Out of 10 crystals that contain sulfur, I looked for one with a density of 3.46 g/cm³, within 0.10 g/cm³. Each candidate was calculated in turn using PBE in VASP. The mean atomic mass was already available for all the candidates and is listed below.

\begin{tabular}{lr}
\hline
candidate & mean atomic mass (u) \\
\hline
CuWS4 (P-1) & 62.6 \\
CsAlSO (Imma) & 52.0 \\
Zn3GeTeSe2S (Pm) & 73.3 \\
SnBiSbS4 (I-4m2) & 82.5 \\
Au2S (Pn-3m) & 142.0 \\
Zr3Hf2S10 (I4/mmm) & 63.4 \\
BaLa3As3S (P-6m2) & 101.4 \\
CaS (P6\_3/mmc) & 36.1 \\
La4Se3S (Pm-3m) & 103.1 \\
CsKH4SO5 (Cm) & 24.0 \\
\hline
\end{tabular}

The choice of candidates was guided by earlier results for crystals that contain sulfur, in which a higher mean atomic mass is mostly accompanied by a higher density. The search started with Zn3GeTeSe2S, giving a density of 4.97 g/cm³. The value is above the target, so the next candidate has a lower mean atomic mass. This is CsAlSO (52.0 u), which gives 3.51 g/cm³. This lies close enough to the target of 3.46 g/cm³, so the search ended with this crystal after two runs.